### On the pressure required for a given volume per atom in GaAgTe2 (I-42d)

The question addressed here is what pressure gives GaAgTe2 (I-42d) a volume per atom of 29.926 Å³, allowing a deviation of 0.060 Å³. It is answered by calculations with MACE-MPA-0+D3(BJ) in MACE 0.3.16. The available settings are limited to 0, 0.5, 1 and 2 GPa.

The value obtained at 0 GPa, the starting point, is 30.226 Å³. The result up to this point is too high. Given that pressure lowers the volume per atom, the setting 1 GPa is taken next, and it gives 29.605 Å³. Fitting a straight line to the two most recent points suggests about 0.48 GPa. The closest setting that can be used is 0.5 GPa, where the result is 29.904 Å³. As this lies within the tolerance around the target value, 29.926 Å³, the search stops here after three runs.